# Target lattice parameter a for In5Sb2As3 (Cm) and the share of In replaced by Ga that yields it

Question: at which share of In replaced by Ga does the lattice parameter a of In5Sb2As3 (Cm) reach 14.73 Å, within 0.05 Å? Calculations with MACE-MPA-0 in MACE answer it. Runs are available only at 0, 20, 60, 80 and 100 %.

The search starts at 100 %. The result is 13.88 Å.
First run: extreme setting, value too low. Remaining settings lie on one side. Run at 60 % gives 14.29 Å.
The last two runs, joined by a straight line, point to about 17 %. The closest available setting is 20 %, which gives 14.73 Å.
That is close enough to 14.73 Å. Search done after three runs.